**How the biaxial strain in the (0001) plane changes the density of CuAgBr2 (P3m1)**

We want the density of CuAgBr2 (P3m1) to equal 5.139 g/cm³, within 0.004 g/cm³. The setting we vary is the biaxial strain in the (0001) plane. Each run is a PET-OMat-S calculation in UPET. Keep in mind that only a few settings are available. They are 0, +0.5, +1 and +1.5 %.

First we try +1.5 %. We obtain 5.058 g/cm³.

The current value is too low. Here the physics helps, since stretching a crystal usually lowers its density. The next setting is therefore +1 %. It gives 5.085 g/cm³.

A straight line through the two latest points crosses the target at roughly 0.00 %. So we go to 0 %, the nearest setting. This gives 5.138 g/cm³.

The result is close enough to the target of 5.139 g/cm³. We can stop the search now.